A search of crystals that contain chlorine for a specified density

The task was to identify which of 15 crystals that contain chlorine has a density of 3.3 g/cm³ within 0.1 g/cm³. The density was computed successively for individual candidates with PBEsol in GPAW.

The following table gives the known mean atomic mass of each candidate.

```
candidate	structure	mean atomic mass (u)
In2BrCl	Amm2	86.25
Cs2LiGaCl6	R-3m	55.52
LiTl2BiCl6	P4/mmm	83.74
Li8ICl7	Fm-3m	26.91
Rb5PCl2	P4/mmm	66.15
RbAg3IBrCl2	P4/mmm	85.85
Cd2PCl	R3m	72.81
LiInCl4	R-3m	43.93
TlAsCl4	Cmmm	70.18
RbK2BiCl6	Fm-3m	58.53
CsScBrCl2	P4/mmm	65.73
KClO4	I4_1/a	23.09
Cd2AsCl	P3m1	83.80
Cs2Pb2Br3Cl3	Fmmm	102.63
CsSnCl3	cubic perovskite	71.59
```

For crystals that contain chlorine, earlier results indicate that the density is mostly higher where the mean atomic mass is higher. The search made use of this relation. We began with LiTl2BiCl6, for which the density is 4.8 g/cm³. With the value above the target, the search moved to Cs2LiGaCl6, a crystal with a lower mean atomic mass (55.52 u), which gives 3.6 g/cm³. A straight line through the two most recent results meets the target at a mean atomic mass near 48.46 u. The nearest remaining candidate, LiInCl4 with 43.93 u, gives 3.3 g/cm³. This crystal thus satisfies the target of 3.3 g/cm³ within the tolerance and is the one sought.